Using PBE+D3(BJ) in VASP 6.6.1, we calculate the band gap of 9 crystals of space group C2/c one by one until a value of 2.355 eV, within 0.100 eV, is found. The table below lists the mean nearest-neighbour distance of each candidate, as known from earlier calculations.

| candidate | mean nearest-neighbour distance (Å) |
|---|---|
| TiCl4 | 2.26 |
| PtSnSe4 | 2.55 |
| MgSiO3 | 1.70 |
| Sb2Te3 | 2.97 |
| Mg3Al2N4 | 1.97 |
| SI2O6 | 1.72 |
| Bi2Se3 | 2.80 |
| TaPtSe4 | 2.51 |
| Li2TeO3 | 1.90 |

Earlier results for crystals of space group C2/c show that those with a larger mean nearest-neighbour distance mostly have a smaller band gap. We use this to guide the choice among the candidates. Our first calculation is for MgSiO3, and the result is 4.692 eV. To bring the value down, the next candidate is TiCl4, with a larger mean nearest-neighbour distance, namely 2.26 Å. Its result is 2.337 eV. This is close enough to the target of 2.355 eV, so this is the crystal we set out to find.